Among 15 crystals of two elements, the workflow seeks one with an elastic constant C11 within 20 GPa of 394 GPa, calculating the elastic constant C11 with optB88-vdW in CP2K 2026.2 for one candidate at a time.

From earlier calculations, the candidates have the following values of mean nearest-neighbour distance:

| candidate | structure | mean nearest-neighbour distance (Å) |
|---|---|---|
| ScPt | CsCl type | 2.85 |
| YPb3 | Cu3Au type | 3.49 |
| SnC | zinc blende | 2.22 |
| ScPd3 | Cu3Au type | 2.83 |
| LaAg | CsCl type | 3.33 |
| SrCa3 | Cu3Au type | 3.98 |
| ScAg | CsCl type | 2.97 |
| InSe | P-6m2 | 2.70 |
| NbN | NiAs type | 2.22 |
| NbP | WC type | 2.56 |
| TaAs | I4_1md | 2.63 |
| NbC | rock salt | 2.25 |
| InS | R3m | 2.56 |
| SiC | zinc blende | 1.90 |
| BaB6 | Pm-3m | 1.95 |

Among crystals of two elements, earlier results show that a larger mean nearest-neighbour distance mostly goes with a lower elastic constant C11. This guides the choice of candidates.

The search starts with NbP, whose elastic constant C11 comes out as 256 GPa. Too low. A candidate with a smaller mean nearest-neighbour distance is next, SnC (2.22 Å), which gives 191 GPa. Against the rule of thumb, SnC moved the result away from the target. Mean nearest-neighbour distance alone does not decide, and the search goes on. Next, with a smaller mean nearest-neighbour distance: SiC (1.90 Å), giving 393 GPa. The target is met by SiC with 393 GPa, after three runs.